**Finding the biaxial strain in the (11-20) plane that sets the volume per atom of GaInAs2 (P3m1)**

The task is to find the biaxial strain in the (11-20) plane at which GaInAs2 (P3m1) has a volume per atom of 26.02 Å³, within 0.04 Å³. Each trial is a PET-OMat-S+D3(BJ) calculation in UPET 0.3.1. Only the settings -0.75, 0, +0.75 and +1.5 % can be computed. Intermediate values are not available.

At -0.75 % the calculation gives 25.56 Å³. As the current value is too low and stretching a crystal usually gives it more volume, the search moves to +0.75 %. This gives 26.03 Å³. That result is close enough to the target of 26.02 Å³, and the search ends after two runs. By interpolation between the runs made, the value would equal 26.02 Å³ at roughly +0.718 %.